The question here was which of the 10 crystals of space group P-4m2 reaches a bulk modulus of 69.9 GPa to within 1.0 GPa. I used PBE+D4 in CP2K and calculated the candidates one after the other. The table below lists the volume per atom of each candidate, taken from earlier calculations.

<table>
<tr><th>candidate</th><th>volume per atom (Å³)</th></tr>
<tr><td>In4SbAsP2</td><td>28.763</td></tr>
<tr><td>In2SbP</td><td>30.298</td></tr>
<tr><td>Hg2TeSe</td><td>32.658</td></tr>
<tr><td>Hg2SeS</td><td>27.935</td></tr>
<tr><td>Al2SbP</td><td>24.391</td></tr>
<tr><td>HgCdTe2</td><td>35.402</td></tr>
<tr><td>Zn2SeS</td><td>21.177</td></tr>
<tr><td>Al4BiSb3</td><td>30.016</td></tr>
<tr><td>ZnHgS2</td><td>22.619</td></tr>
<tr><td>Cd2SeS</td><td>27.243</td></tr>
</table>

Earlier results for crystals of space group P-4m2 show that those with a larger volume per atom mostly have a lower bulk modulus. I used this to guide my choice.

The first candidate I calculated was HgCdTe2, and its bulk modulus came out as 37.7 GPa. To bring the result up, I went to Zn2SeS, which has a smaller volume per atom (21.177 Å³). Its result was 70.1 GPa. I took this crystal as the answer, having made two runs.